Which of 14 crystals that contain arsenic comes to a bulk modulus of 234.4 GPa, within 1.0 GPa? Calculations with PET-OMAD-S in UPET, made one candidate at a time, answer this.

Earlier calculations give the volume per atom for every candidate, as shown below.

\begin{tabular}{lrr}
\hline
candidate & structure & volume per atom (Å³) \\
\hline
VZn2InAs4 & I-4 & 23.30 \\
Y4AsP3 & Pm-3m & 22.45 \\
Ga7Sb6As & R3m & 27.67 \\
YSc3As4 & R-3m & 20.79 \\
Hg3As2 & Pn-3m & 26.46 \\
Li4ZnCd3As4 & P-43m & 19.36 \\
Al2Ga2SbAsP2 & Cm & 22.81 \\
InMo6As & Pm-3 & 15.46 \\
Al3Ga2Sb2As2P & Cm & 24.53 \\
Ga6SbAs2P3 & C2 & 22.20 \\
Al6GaBAs8 & P-42m & 21.58 \\
Ga4SbAs2N & Pmm2 & 20.54 \\
AlIn2BAs4 & Cm & 22.75 \\
AlIn4SbAsP3 & P1 & 26.31 \\
\hline
\end{tabular}

The choice was guided by earlier results for crystals that contain arsenic, in which a larger volume per atom mostly came with a lower bulk modulus. I began with Li4ZnCd3As4, which gave 51.8 GPa. As the result was below the target, the next candidate needed a smaller volume per atom. InMo6As, with 15.46 Å³, gave 234.0 GPa. That places the crystal within the tolerance, and the search among the candidates ended there.